Take MgSiN2 (R3m). We change its biaxial strain in the (0001) plane until the volume per atom is 11.634 Å³, within 0.060 Å³. The calculations are PBE, done in SIESTA. Nothing between the listed points is computed. The available settings are -1.5, 0, +1.5 and +3 %.

We start at 0 %. The result is 11.238 Å³. The value came out too low. What we know is that stretching a crystal usually gives it more volume. So +1.5 % is the sensible next step. It gives 11.524 Å³.

The value improved but has not reached the target. So we continue to +3 %, which gives 11.812 Å³. So no available setting meets the target of 11.634 Å³. The neighbours +1.5 % and +3 % bracket it. Both results miss the tolerance. The nearer one is +1.5 %, giving 11.524 Å³. A linear estimate puts the target at about +2.1 %.